For CoPdO2 (R-3m), the mean nearest-neighbour distance should be 1.936 Å, within 0.002 Å. Which pressure gives this? PET-OMat-S calculations in UPET 0.3.1 are used to find out. Runs are possible only at 0, 3, 6 and 12 GPa.

Start at 3 GPa. The result is 1.927 Å. So far the value is too low. Since pressure usually brings the atoms closer together, we move to 0 GPa. The result is 1.937 Å. This meets the target 1.936 Å. No further runs are needed.